Our question is this: which biaxial strain in the (100) plane brings the minimum direct gap of BPO4 (I-4) to 8.137 eV, to within 0.020 eV? To find out, we run calculations with r2SCAN in VASP. For this question, the runs are limited to 0, +1, +2 and +3 %. Other settings cannot be computed here.

The first run, at 0 %, gives 8.467 eV. Here is what we know so far: the first run used the end of the range, and its value is too high. The remaining settings all lie on one side of it. Trying +1 % next, we get 8.305 eV.

The linear estimate from the last two runs is about +2.0 %. The closest setting we can use is +2 %, which gives 8.138 eV. This result is within the tolerance, and we are done after three runs.